**Search of crystals of two elements for a wanted density**

The question is which of 13 crystals of two elements has a density of 3.5 g/cm³, within 0.2 g/cm³. The density is calculated with rev-vdW-DF2 in VASP, one candidate at a time.

The table lists the known mean atomic mass for each candidate.

```
candidate,mean atomic mass (u)
WS2 (Pa-3),83
TiSe5 (Cmcm),74
HCl (Cmc2_1),18
AsS (zinc blende),53
SnTe (rock salt),123
ZrO2 (R-3m),41
BeSe (P-3m1),44
PdO2 (CdI2 type),46
CoTe2 (P6_3/mmc),105
CdSe (Cmcm),96
CaO (rock salt),28
Ga4P3 (R-3m),53
MoS2 (R3m),53
```

Earlier results for crystals of two elements show that those with a higher mean atomic mass mostly have a higher density, which helps guide the choice.

First up is MoS2, which gives 5.0 g/cm³.

Too high. Moving to a lower mean atomic mass, the next candidate is HCl at 18 u, giving 1.7 g/cm³.

From a linear estimate, the target should be near a mean atomic mass of 37 u. Among the remaining crystals, ZrO2 (41 u) is closest and gives 5.3 g/cm³.

Drawing a straight line through the last two points, the target sits near a mean atomic mass of 30 u. The closest remaining candidate is CaO at 28 u, which gives 3.4 g/cm³.

Close enough: this is the crystal that was wanted.